Adjustment of thickness of a film with (110) faces to reach the required minimum direct gap of HgS (zinc blende)

At which thickness of a film with (110) faces does the minimum direct gap of HgS (zinc blende) come to 0.48 eV, within 0.07 eV? PBEsol calculations in SIESTA were used to find out. Runs were restricted to 4.2, 10.4, 16.6 and 22.9 Å.

The first run, at 22.9 Å, gave 0.27 eV.

The search started from an end setting, where the value was found to be too low. This left settings on one side only. 10.4 Å followed and yielded 0.81 eV.

A run at 16.6 Å, between 10.4 Å and 22.9 Å, was made next because the target lay between their results. It gave 0.47 eV.

This satisfied the target value, 0.48 eV, within the tolerance. The search was stopped after three runs.